At what biaxial strain in the (0001) plane does the minimum direct gap of SnC (wurtzite) come to 0.82 eV, within 0.01 eV? To find out, we ran PW91 calculations in FLEUR MaX-R8.1 at several settings. Structure relaxation was done separately with PBE before the calculations shown here. The settings open to us are -0.75, 0, +0.75 and +1.5 %, and no runs are possible in between.

A first run at +0.75 % comes out at 0.74 eV. This is too low, and a single run does not tell us which way to go, so a second run is made at +1.5 %. It gives 0.69 eV. Drawing a straight line through the last two results puts the target near −0.45 %, so we run at −0.75 %, the closest setting available, and get 0.81 eV. This meets the tolerance, and the search is finished.

For reference, all of these runs are collected here in the order in which they were made.

```
strain (%)  minimum direct gap (eV)
0.75                           0.74
1.5                            0.69
−0.75                          0.81
```